The aim is a mean nearest-neighbour distance of 2.5517 Å for YCu5 (P6/mmm), with a tolerance of 0.0009 Å. The required biaxial strain in the (0001) plane is located by a series of PET-OMat-S calculations in UPET. The settings considered here are restricted to -1.5, -1, -0.5 and 0 %.

A first calculation at 0 % gives 2.5700 Å. It is known that stretching a crystal usually moves its atoms apart. With the current value too high, the calculation was therefore repeated at -1 %, which yielded 2.5600 Å. A linear estimate from the last two runs places the target near -1.83 %. The closest setting available is -1.5 %, and it yields 2.5523 Å. The result is therefore sufficiently close to the target of 2.5517 Å, and no further runs were needed.